The aim was a uniaxial stress of 1.53 GPa for SrCaRu2O6 (Imm2), within 0.30 GPa, by adjusting the strain along [100] under uniaxial stress. All runs were r2SCAN calculations in VASP 6.6.1. Bear in mind that the only settings available for runs are -1.5, -0.75, +0.75 and +1.5 %.

At -1.5 %, the starting point, the result was -3.13 GPa. Because more stretching needs more tensile stress, a value that is too low tells you which side of the range to search. I therefore went to -0.75 % and got -1.54 GPa.

A linear estimate from the last two points puts the target at roughly +0.70 %, so the next run was at +0.75 %, the closest available setting, giving 1.52 GPa. That falls within the tolerance, so no further runs were needed.